This section determines the strain along [100] under uniaxial stress at which the volume per atom of Si3Ge3SnC (Cm) equals 20.28 Å³ to within 0.01 Å³, using GFN1-xTB calculations in tblite. The available runs are restricted to -1, 0, +1 and +2 %, and no intermediate settings can be computed.

The first run, at 0 %, gives 20.13 Å³. The current value is too low. It is known that stretching a crystal usually gives it more volume. The search therefore moves to +1 %, which yields 20.21 Å³. From a linear estimate based on the last two runs, the target lies at about +1.9 %. The next run is therefore made at +2 %, the nearest available setting, and gives 20.28 Å³. This run satisfies the target of 20.28 Å³: +2 % gives 20.28 Å³. The search required three runs.

The following table collects all runs described above, in chronological order.

```
strain (%)	volume per atom (Å³)
0	20.13
1	20.21
2	20.28
```